We require a crystal, from 12 crystals that contain magnesium, whose effective electron mass is 0.21 mₑ (tolerance 0.02 mₑ). Each candidate is calculated in turn with VASP 6.6.1 at the LAK level. Before these calculations, all structures had been relaxed using PBE. Earlier calculations give the following values of band gap for the candidates.

| candidate | band gap (eV) |
|---|---|
| Mg4SiSnO8 (F-43m) | 3.95 |
| Mg3Zn2CdO6 (Cm) | 1.98 |
| MgS (P6_3mc) | 4.46 |
| Mg2ZrGeO6 (R3) | 4.66 |
| Mg2SiSnN4 (Pc) | 2.96 |
| MgPb3Se4 (R-3m) | 1.02 |
| MgZn6CdO8 (Cm) | 1.41 |
| Mg2Zn5CdTe8 (R3m) | 1.64 |
| Mg2Zn3O5 (R3m) | 2.04 |
| MgHfSi2O7 (C2) | 5.53 |
| MgZn2SeS2 (P3m1) | 2.65 |
| Mg2GeSnO6 (R3) | 3.91 |

The selection draws on earlier results for crystals that contain magnesium, in which a larger band gap has mostly been accompanied by a larger effective electron mass.

We began with Mg2Zn5CdTe8, which gives 0.13 mₑ. Next comes MgZn2SeS2, chosen for its larger band gap of 2.65 eV because the last result was too low, and it yields 0.22 mₑ. That matches the target of 0.21 mₑ, so this is the crystal being looked for.